# Screening crystals of space group Immm by volume per atom

In this exercise, the volume per atom of 10 crystals of space group Immm is calculated one candidate at a time, using rigid-ion Morse in LAMMPS 22 Jul 2025, until one comes within 0.1 Å³ of 8.6 Å³.

For every candidate, the mean atomic mass is already known and is given in the following table.

| candidate | mean atomic mass (u) |
|---|---|
| Zr3SnO8 | 43 |
| Zr3SiO8 | 36 |
| SrZn2O3 | 44 |
| TiSn3O8 | 44 |
| ZrTi3O8 | 30 |
| Mg3Mn4O7 | 29 |
| Si3GeO8 | 24 |
| Zr3GeO8 | 40 |
| ZrTiSi2O8 | 27 |
| BaSr4O5 | 57 |

Among crystals of space group Immm, a higher mean atomic mass has mostly gone with a larger volume per atom in earlier results. This helps us decide which candidate to try.

Our first candidate, Zr3GeO8, gives 12.0 Å³. The value lies above the target, and the next choice is therefore ZrTiSi2O8, with a lower mean atomic mass of 27 u. Its result is 10.0 Å³. To bring the value down, we pick a crystal with a lower mean atomic mass: Si3GeO8, at 24 u. This gives 8.6 Å³. That is within the tolerance, so the search ends here after three runs.